## Searching among crystals of space group P4/mmm for a crystal with a set formation energy

Using SevenNet-0 in SevenNet 0.13.0, I calculate the formation energy of 14 crystals of space group P4/mmm one at a time until one reaches -2.352 eV/atom within 0.100 eV/atom. The mean nearest-neighbour distance of each candidate is known from earlier calculations and is listed below.

| candidate | mean nearest-neighbour distance (Å) |
|---|---|
| ZrHfC2 | 2.3435 |
| Fe3Co2Pt | 2.5086 |
| ZrNbGe2O6 | 2.1494 |
| LaYSc2O6 | 2.1923 |
| LiZr2BiO6 | 2.2319 |
| NbCo2Ni | 2.5824 |
| CsLaSi2O6 | 2.0303 |
| NaLaHf2O6 | 2.2110 |
| CaSnSO2 | 2.3007 |
| LiTi2GaO6 | 2.0690 |
| Cs2CdPbBr6 | 3.0743 |
| Sr2CeWS6 | 2.6252 |
| ZrNbV2N4 | 2.1592 |
| Sc2ZrPbO6 | 2.1532 |

The choice follows what earlier results show for crystals of space group P4/mmm, namely that the formation energy tends to rise with the mean nearest-neighbour distance.

1. My first run is for ZrNbV2N4, and the result is -1.083 eV/atom.
2. The result is above the target. Next is CsLaSi2O6, with a smaller mean nearest-neighbour distance of 2.0303 Å, which gives -2.327 eV/atom.

This crystal meets the target, and I end the search.